Which strain along [0001] under uniaxial stress yields a minimum direct gap of 1.981 eV (within 0.006 eV) for AlGaIn2O6 (P-6m2)? We answer with PBE calculations in Quantum ESPRESSO 7.5. Only -1.6, -0.8, 0, +0.8 and +1.6 % are available as settings for the runs.

We begin with 0 %. The result is 1.946 eV. The value is too low. A single run cannot show the direction, so a second run at +0.8 % follows and gives 1.915 eV. The last two runs, joined by a straight line, reach the target near -0.90 %. The run at -0.8 %, the nearest setting, returns 1.977 eV. With this run the target 1.981 eV is met within the tolerance. The search is complete after three runs.